The search covers 14 crystals that contain aluminium for a formation energy of -0.5488 eV/atom ± 0.0900 eV/atom. Each candidate is calculated separately with MACE-MPA-0 in MACE.

The table lists the mean nearest-neighbour distance of every candidate, taken from earlier calculations.

| candidate | structure | mean nearest-neighbour distance (Å) |
|---|---|---|
| ZnAlInO4 | R3m | 1.9710 |
| Al3Ni2Cu | Cmmm | 2.4913 |
| TaAlW | P-6m2 | 2.6550 |
| Al3Cu2 | R-3m | 2.5992 |
| Al4Ga4As5N3 | Pm | 2.1494 |
| Al6Ni5Rh | P4/mmm | 2.5082 |
| TiAlCoPt | Pmmm | 2.6073 |
| Zr3HfAl12 | Amm2 | 2.8186 |
| Al5Ag | C2/m | 2.8292 |
| Al5Ga2BN8 | P3m1 | 1.8444 |
| Zr2Ti2Al3Ga | P2/m | 2.9030 |
| MgAlAu | half-Heusler | 2.7015 |
| AlIn3O6 | R3 | 2.0124 |
| TaAlPb2O6 | Pmm2 | 2.0705 |

Earlier results for crystals that contain aluminium mostly pair a larger mean nearest-neighbour distance with a higher formation energy. The next candidate is chosen on that basis.

The first candidate is TaAlW, with a formation energy of 0.1115 eV/atom.

The value is too high. Al3Ni2Cu, whose mean nearest-neighbour distance is smaller at 2.4913 Å, gives -0.5092 eV/atom.

With this result inside the tolerance, this crystal is the answer. The search ends.